Calculations with PBEsol in VASP 6.6.1, done one candidate at a time, were used to find which of 8 crystals of space group Cm has a volume per atom of 10.18 Å³, within 0.60 Å³. For guidance, the known mean atomic mass of every candidate is listed below.

```
candidate      mean atomic mass (u)
Al4Ga4AsN7                    34.99
AlAs2N3                       36.47
TiAlIn2SbAs3                  81.38
Y2Al3GaN6                     34.38
Zn3Ga3SbAs2S3                 64.42
Mg3Zn2CdTe6                   90.14
GdGa3O6                       46.24
Li4Nb4SO7                     33.96
```

Among crystals of space group Cm, a higher mean atomic mass has mostly gone with a larger volume per atom in earlier results, so the search uses that. Starting with Y2Al3GaN6, the volume per atom comes out as 12.70 Å³. Since the value is too high, a lower mean atomic mass is needed. Li4Nb4SO7, with 33.96 u, gives 10.25 Å³. This crystal meets the target within the tolerance. Total: two runs.